**Which pressure yields the wanted maximum atomic spin moment in CoCuAu2 (C2/m)**

At what pressure does the maximum atomic spin moment of CoCuAu2 (C2/m) reach 1.644 μB, within 0.004 μB? Calculations with PBEsol in GPAW answer this. Only 0, 3, 6 and 12 GPa are open to calculation.

Start at 6 GPa. This gives 1.684 μB. The value is too high. One run cannot tell the direction. We try 3 GPa next and get 1.705 μB.

The linear estimate from the last two runs is about 11.7 GPa. We take 12 GPa, the nearest available, and obtain 1.643 μB. This meets the target, 1.644 μB, within the tolerance. The search took three runs.